Which thickness of a film with (100) faces gives CuSe2 (Pnnm) a density of states near the Fermi level of 0.457 states/eV per atom, within 0.006 states/eV per atom? Each run is an r2SCAN+rVV10 calculation in VASP. The calculations used structures previously relaxed with PBEsol. The available settings are 7.5, 10, 12.5 and 15 Å, and no runs can be made at other values.

Initial setting 10 Å gives 0.560 states/eV per atom. Above target. To find the direction, a second run at 7.5 Å: 0.590 states/eV per atom. The step went the wrong way, so the next run is at 12.5 Å. Result: 0.455 states/eV per atom. This meets the target within the tolerance, and no further runs are needed.